At which strain along [100] under uniaxial stress does the volume per atom of TaNb3W4Mo4 (Cm) reach 16.818 Å³, within 0.007 Å³? We answer this with SevenNet-0 calculations in SevenNet 0.13.0. The choice of settings is limited to -3, -1.5, 0, +1.5 and +3 %.

We start at +1.5 % and obtain 16.775 Å³. It is known that stretching a crystal usually gives it more volume. The value so far is too low, so the next run uses +3 %, with a result of 16.821 Å³.

This falls within the tolerance. The search is complete after two runs. The exact value 16.818 Å³ would lie at about +2.90 %, interpolating between the runs.